We search for the pressure that brings the minimum direct gap of Zn4SiGeSn2O12 (R3) to 1.71 eV ± 0.02 eV, using PBE in the unnamed code. The accessible settings are limited to 0, 2.5, 5 and 10 GPa.

We start at 0 GPa and obtain 1.49 eV. At the end of the range, the first run fell short of the target. That leaves the settings on one side only. With 2.5 GPa, the result is 1.60 eV. The last two runs, joined by a straight line, point to about 5.0 GPa. At 5 GPa, the nearest setting available, the result is 1.72 eV. This is within the tolerance, so the search ends after three runs.